### Finding the right ionisation energy among sheets that contain nitrogen

Here the search runs over 8 sheets that contain nitrogen: the aim is an ionisation energy of 6.7 eV, within 0.1 eV, and each candidate is calculated on its own with HSEsol in VASP 6.6.1. The structures used here come from an earlier relaxation with PBE, a different method from the one used for the values.

Earlier calculations already give the band gap of each candidate, as the table below shows.

| candidate | band gap (eV) |
|---|---|
| GeSnBrN | 1.327 |
| Sn2BrN | 1.057 |
| AlB3N4 | 5.191 |
| Ge2BrN | 1.500 |
| AlBN2 | 4.606 |
| BN | 5.769 |
| AlN | 4.041 |
| Al3BN4 | 4.092 |

The choice is guided by what earlier results show for sheets that contain nitrogen: those with a larger band gap mostly also have a higher ionisation energy.

1. The search opens with AlN, and the result is 6.2 eV.
2. The last result is too low. Going to a larger band gap means BN, with 5.769 eV, and its result is 6.7 eV.

With that result, the search has found its crystal, after two runs.